The target is a density of 4.955 g/cm³, with a tolerance of 0.070 g/cm³, and the candidates are 10 crystals that contain aluminium. Their density is calculated one by one with SevenNet-0 in SevenNet. The mean atomic mass of every candidate is already known and is listed in the following table.

<table>
<tr><th>candidate</th><th>structure</th><th>mean atomic mass (u)</th></tr>
<tr><td>AlGa2P3O12</td><td>C2</td><td>25.07</td></tr>
<tr><td>AlGa5Sb5N</td><td>Cm</td><td>83.20</td></tr>
<tr><td>ScAlGaInO6</td><td>Cm</td><td>35.25</td></tr>
<tr><td>AlGa2P3</td><td>I-4m2</td><td>43.23</td></tr>
<tr><td>NaAlO2</td><td>R-3m</td><td>20.49</td></tr>
<tr><td>Al2Ga3P5</td><td>R3m</td><td>41.80</td></tr>
<tr><td>Ba2LiAlO4</td><td>P4/mmm</td><td>46.57</td></tr>
<tr><td>Al5B3N8</td><td>Pm</td><td>17.46</td></tr>
<tr><td>TiAlO3</td><td>R-3</td><td>24.57</td></tr>
<tr><td>Al3BiO6</td><td>C2</td><td>38.59</td></tr>
</table>

For crystals that contain aluminium, it is known from earlier results that the mean atomic mass and the density mostly rise together: those with a higher mean atomic mass tend to have a higher density. This served as a guide in choosing. Starting with Al3BiO6, the calculated density is 4.519 g/cm³. Since the result lies below the target, the next candidate should have a higher mean atomic mass. This is Ba2LiAlO4, with 46.57 u, and its calculation gives 4.969 g/cm³. The result agrees with the target of 4.955 g/cm³ within the tolerance, and the search among the crystals ends here.